This search finds the biaxial strain in the (0001) plane that gives AlInSn2O6 (R3) an in-plane stress of −1.38 GPa, within 0.30 GPa. Each run is a PET-OMat-S+D3(BJ) calculation in UPET 0.3.1. The accessible settings are limited to -1, -0.5, +0.5 and +1 %.

The first run, at +1 %, gives 2.69 GPa.
The value so far is too high. Since more stretching needs more tensile stress, the next run uses −0.5 %, which gives −1.46 GPa.
The target is reached at −0.5 % with −1.46 GPa, after two runs in total.
By interpolation, the setting for exactly −1.38 GPa is about −0.471 %.